**NiAg5Sn2 (Pmm2): setting the lattice parameter c by pressure**

The question is which pressure brings the lattice parameter c of NiAg5Sn2 (Pmm2) to 5.06 Å, within 0.01 Å. Calculations with LDA in VASP answer it. Runs are possible only at 0, 3, 6, 9 and 12 GPa.

Starting at 0 GPa yields 5.10 Å. The value so far is too high. It is known that pressure usually shortens the lattice parameters. This points to 6 GPa. The run there gave 5.02 Å.

A straight line through the last two results points to roughly 3.0 GPa. The next run uses 3 GPa, the nearest setting. It yields 5.06 Å. The value falls inside the tolerance. The search took three runs in all.